Among 13 crystals that contain tellurium, we looked for an effective electron mass of 0.106 mₑ to within 0.020 mₑ, calculating one candidate at a time with PBEsol in CP2K. The band gap of each candidate was already known from earlier calculations and is listed below.

| candidate | band gap (eV) |
|---|---|
| TeSeO6 (R-3) | 0.71 |
| Cs2TeBr3Cl3 (Fmm2) | 2.03 |
| RbPTeH2O3 (Cm) | 2.66 |
| BaCuTeF (P4/nmm) | 0.75 |
| ZnCd3Te2SeS (Pm) | 0.35 |
| KHgTe (C2/m) | 0.36 |
| Zn4Te3S (Cm) | 0.53 |
| CsPTeH2O3 (Cm) | 2.51 |
| KPTeH2O3 (Cm) | 2.78 |
| Cd4Te2SeS (Amm2) | 0.35 |
| WTeO6 (P2_1) | 0.39 |
| Ca4Te3Se (Pm-3m) | 1.56 |
| Cd2Pb3Te2S3 (R3m) | 0.41 |

Earlier results for crystals that contain tellurium showed that those with a larger band gap mostly have a larger effective electron mass. This guided the choice of candidates.

A first calculation for CsPTeH2O3 gave 0.635 mₑ. Too high. The next candidate, ZnCd3Te2SeS, had a smaller band gap of 0.35 eV and came out at 0.053 mₑ. From a linear estimate through the last two results, the target lay near a band gap of 0.55 eV. Of the candidates left, Zn4Te3S came closest with 0.53 eV. It gave 0.102 mₑ. This was the crystal we were looking for, so the search ended after three runs.